InSb (zinc blende) and share of Sb replaced by As: a step-by-step search for a wanted volume per atom

Suppose we want the volume per atom of InSb (zinc blende) to be 31.310 Å³, within 0.300 Å³. At which share of Sb replaced by As does this happen? We find out through calculations with PBEsol, run in the unnamed code. Only 0, 25, 50, 75 and 100 % are available as settings for the runs, and any answer must be chosen from among them.

The first run is made at 100 % and gives a value of 28.217 Å³.

Since the first run sat at the edge of the available settings and its value was too low, all remaining candidates lie on one side. Of these, 50 % comes next, and it gives 31.342 Å³.

That result is close enough to the target, 31.310 Å³, and the search ends after two runs.